**Selection among crystals of two elements by minimum direct gap**

A crystal is sought among 11 crystals of two elements whose minimum direct gap lies within 0.090 eV of 2.775 eV. The candidates are calculated in turn with HSE06, run in VASP 6.6.1. The crystal structures were relaxed beforehand with rVV10. The mean atomic mass of each candidate is known beforehand. The values are:

```
candidate  structure  mean atomic mass (u)
AlN             Fmm2                    20
BN              Fmm2                    12
GeS             Pnma                    52
SeC            P2_13                    45
WSe2        P6_3/mmc                   114
GaN             Fmm2                    42
SnO           Pmn2_1                    67
MoO3          P2_1/m                    36
WO2         P6_3/mmc                    72
MoSe2       P6_3/mmc                    85
MoSe2            R3m                    85
```

For crystals of two elements, earlier results suggest that a higher mean atomic mass usually comes with a smaller minimum direct gap, so the choice follows that trend.

The calculation for MoO3, the first candidate, gives a minimum direct gap of 4.031 eV. This is too high, so a crystal with a higher mean atomic mass is taken next: WO2, with 72 u. It gives 2.208 eV. Joining the last two results by a straight line gives a mean atomic mass of about 61 u for the target. Among those left, SnO is closest, at 67 u, and it gives 2.827 eV. Its result lies within the tolerance, so this is the crystal that was looked for.